## The biaxial strain in the (10-10) plane that gives Ta2NbN3 (R32) a chosen maximum zone-centre phonon frequency without LO shift

Runs with r2SCAN in the unnamed plane-wave code determine the biaxial strain in the (10-10) plane at which Ta2NbN3 (R32) has a maximum zone-centre phonon frequency without LO shift of 575.6 cm⁻¹, within 2.0 cm⁻¹. Runs are possible at -1.6, -0.8, 0, +0.8 and +1.6 % only.

A first run at 0 % returns 589.4 cm⁻¹. That exceeds the target. To learn which way to go, a second run at +0.8 % follows and returns 581.7 cm⁻¹. By a linear estimate from the last two runs, the target lies at about +1.43 %. At the nearest setting, +1.6 %, the result is 576.6 cm⁻¹. This result is close enough to 575.6 cm⁻¹, and the search ends after three runs.